The task is to find which of 14 crystals of two elements has an elastic constant C11 of 196 GPa, within 10 GPa. The elastic constant C11 is calculated for one candidate at a time, with r2SCAN in the unnamed plane-wave code.

Earlier calculations provide the volume per atom for each of the candidates, which we collect in the table below.

```
candidate            volume per atom (Å³)
Gd2O3 (P-3m1)                        14.2
PdPt3 (Cu3Au type)                   15.2
Na2O (Pn-3m)                         20.7
YSb (rock salt)                      29.9
NaPt2 (cubic Laves)                  17.6
SnSe (P4_2/mmc)                      30.2
AlAu (R-3m)                          16.8
ThNi2 (cubic Laves)                  16.0
TiCo (CsCl type)                     13.3
ThP (CsCl type)                      22.5
Ag3Pt (Cu3Au type)                   16.6
Nb3Te4 (P6_3/m)                      26.5
GdB6 (Pm-3m)                          9.8
Ta3Al5 (P4/mmm)                      16.1
```

To decide which candidate to try, we rely on earlier results for crystals of two elements, in which those with a larger volume per atom mostly have a lower elastic constant C11.

The search starts with GdB6, for which the result is 488 GPa.

That is too high, so the next candidate should have a larger volume per atom: Nb3Te4, with 26.5 Å³, which gives 91 GPa.

A linear estimate based on the last two results gives a volume per atom of about 22.1 Å³, and ThP, with 22.5 Å³, is closest among the remaining candidates. Its result is 197 GPa.

The search is thus finished after three runs, since this crystal is the one we set out to find.